At which pressure does the lattice parameter a of Ni4SiGe (P-6m2) reach 3.897 Å, within 0.002 Å? This is answered with PBEsol calculations in VASP. Runs are available only at 0, 2.5, 5 and 7.5 GPa.

The search begins at 0 GPa, with a result of 3.923 Å. The result so far is too high, and pressure usually shortens the lattice parameters. This points to 5 GPa, which gives 3.897 Å. The target is 3.897 Å, and this result is within tolerance. The search ends after two runs.